## Finding a crystal with a given band gap among crystals of space group P1

The question is which of 12 crystals of space group P1 has a band gap of 2.645 eV within 0.100 eV. To answer it, we calculate the band gap with PBEsol in VASP 6.6.1, taking the candidates one by one. Before starting, we list the volume per atom of each candidate, which is known from earlier calculations.

| candidate | volume per atom (Å³) |
|---|---|
| SiSn | 23.735 |
| ZnCuAgSnSe4 | 24.152 |
| MgZn3Si2Ge2N8 | 10.886 |
| BeAg2SiS4 | 18.622 |
| Pd4Te3Se4S | 20.735 |
| Al3InB2N6 | 9.342 |
| Mg4SiGe3N8 | 11.481 |
| Zr2HfSi3N8 | 11.595 |
| YAlGaN3 | 12.722 |
| Al4GaInN6 | 11.347 |
| Ga2In4Sb3AsP2 | 28.109 |
| Ga5SbAs2N2 | 18.142 |

Since earlier results for crystals of space group P1 mostly pair a larger volume per atom with a smaller band gap, we can use the volume per atom to steer the search among these candidates.

The first candidate is Pd4Te3Se4S, and the calculation gives a band gap of 0.000 eV.

As the last result is too low, we pick Al3InB2N6, whose volume per atom of 9.342 Å³ is smaller, and find 3.139 eV.

The straight line through the two most recent results reaches the target at a volume per atom of about 11.135 Å³. Choosing the nearest remaining crystal, Al4GaInN6 with 11.347 Å³, we find 2.597 eV.

The result lies close enough to the target of 2.645 eV, and this crystal is therefore the one sought.